The goal is to find the share of Co replaced by Ru that gives Co3Rh (P-6m2) a net spin moment per atom of 0.852 μB, within 0.070 μB. Calculations with PBE in SIESTA are used for this. Before these calculations, all structures were relaxed with PBEsol. The set of possible settings is 0, 22.2, 55.6 and 77.8 %, and no others can be run.

At 0 %, the first run gives 1.403 μB. A value above the target at the end of the range leaves only one direction open. The run with 55.6 % comes next and gives 0.359 μB. A straight line through the last two runs reaches the target at about 29 %. The nearest available setting is 22.2 %. It gives 0.808 μB. This is within the tolerance. The search is complete.